A screen of crystals that contain sulfur for a chosen density

The search covers 12 crystals that contain sulfur. Target: a density of 2.402 g/cm³, within 0.100 g/cm³. Each run is one r2SCAN+D3(BJ) calculation in GPAW for one candidate. The table below gives the mean atomic mass of all candidates. These values are known beforehand.

```
candidate   structure  mean atomic mass (u)
TaPtS4           P2/m                  84.0
TaMo3Se3S5       P3m1                  72.2
CuBiSCl2         Cmcm                  75.1
Hf2Se3S            Pm                 104.3
Na4SeS         P4/mmm                  33.8
PtSnSe3S         P3m1                  97.1
TaMoSeS3         P3m1                  75.3
ZrSnS4           P2/m                  56.4
HgS            P3_121                 116.3
GeSeS          P2_1/m                  61.2
As2S3          P2_1/c                  49.2
ZrSnSe2S2        P3m1                  72.0
```

We use a trend from earlier results. In crystals that contain sulfur, the density is mostly higher when the mean atomic mass is higher.

For TaMo3Se3S5, the first candidate, the density is 6.250 g/cm³.

This is too high. So the next crystal should have a lower mean atomic mass. We take Na4SeS, with mean atomic mass 33.8 u. It gives 2.353 g/cm³.

The result is within the tolerance of the target. We have found the crystal.